**Crystals of space group Fd-3m: locating a target mean nearest-neighbour distance**

Among 10 crystals of space group Fd-3m, which has a mean nearest-neighbour distance of 3.041 Å, within 0.020 Å? We calculate the mean nearest-neighbour distance for one candidate after another with PET-OMat-S in UPET.

The table lists the known mean atomic mass of every candidate.

| candidate | mean atomic mass (u) |
|---|---|
| PtS2 | 86 |
| ZnAg | 87 |
| Sn2Bi2O7 | 70 |
| ZrHfC2 | 73 |
| TiTaC2 | 63 |
| LiSbTe2 | 96 |
| AlH3 | 8 |
| ZnAu | 131 |
| ZnCu | 64 |
| CsOs2S6 | 78 |

In earlier results for crystals of space group Fd-3m, crystals with a higher mean atomic mass mostly have a larger mean nearest-neighbour distance. This rule, which applies to crystals of space group Fd-3m, directs the search.

The first run concerns Sn2Bi2O7 and gives 2.157 Å.

The result falls short of the target. We therefore choose LiSbTe2, whose mean atomic mass is higher (96 u), and obtain 3.052 Å.

This crystal is the one sought, and the search ends.